Crystals that contain tungsten: search by c-axis phonon-limited resistivity at 300 K

This search goes through 11 crystals that contain tungsten until one reaches a c-axis phonon-limited resistivity at 300 K of 44.70 μΩ cm within 2.00 μΩ cm. Calculations use PBEsol in the unnamed code, one candidate at a time.

Previous calculations provide the Drude plasma energy of every candidate, as listed below.

```
candidate  structure  Drude plasma energy (eV)
TiTaW2        P4/mmm                       8.0
CuIr2W        P4/mmm                       7.3
NbW2          I4/mmm                       7.1
NbW3          P4/mmm                       7.3
WMoSiC          P3m1                       4.0
TaNbW2        P4/mmm                       8.2
Ta2WN3           P-6                       4.4
WMoGeC          P3m1                       4.1
Hf2WCN2         P3m1                       3.9
W2Mo3         I4/mmm                       8.0
TaWC             R3m                       5.6
```

For crystals that contain tungsten, earlier results link a higher Drude plasma energy to a lower c-axis phonon-limited resistivity at 300 K in most cases. This trend guides which candidate is tried next.

We start with TiTaW2. Its c-axis phonon-limited resistivity at 300 K comes out as 11.67 μΩ cm. The result is below the target. We move to a lower Drude plasma energy and try NbW2 (7.1 eV), which gives 3.85 μΩ cm. For NbW2, the result moved the wrong way. The Drude plasma energy is evidently not the only factor. Since the value is too low, we choose TaWC, whose Drude plasma energy is lower at 5.6 eV. The result is 20.15 μΩ cm. Since the value is too low, we choose Ta2WN3, whose Drude plasma energy is lower at 4.4 eV. The result is 45.55 μΩ cm. This crystal matches the target of 44.70 μΩ cm, and the search ends after four runs.